### Adjustment of biaxial strain in the plane normal to [111] to reach the required pressure of Pt (fcc)

The objective was a pressure of 3.0 GPa (tolerance 0.3 GPa) for Pt (fcc), adjusted through the biaxial strain in the plane normal to [111]. Runs were done in the unnamed code with r2SCAN. Runs were possible only at -2.5, -2.08, -1.67, -1.25, -0.83 and -0.42 %.

At -1.67 %, the initial run yielded 4.0 GPa. The last result was too high. The next setting, -0.83 %, was chosen on the side indicated by the fact that stretching a crystal lowers the pressure in it. It gave 1.9 GPa.

A straight-line estimate through the last two results gave roughly -1.27 %. Rounded to the nearest available setting, -1.25 %, this yielded 2.9 GPa. The tolerance was met, and the search ended here.